The question here concerns B2PN (P3m1): for what pressure is its mean nearest-neighbour distance equal to 1.696 Å, within 0.001 Å? I address it with revPBE, as implemented in GPAW 26.7.0. Calculations are available only at the following settings: 0, 1.5, 3 and 4.5 GPa.

At 0 GPa, the starting point, the result is 1.707 Å.

It is known that pressure usually brings the atoms closer together. With the current value too high, this points me towards 1.5 GPa, where the result is 1.704 Å.

The straight line through the previous two results meets the target near 5.5 GPa. I chose 4.5 GPa as the closest setting and obtained 1.697 Å.

With this result inside the tolerance, no further runs are needed. The search took three runs.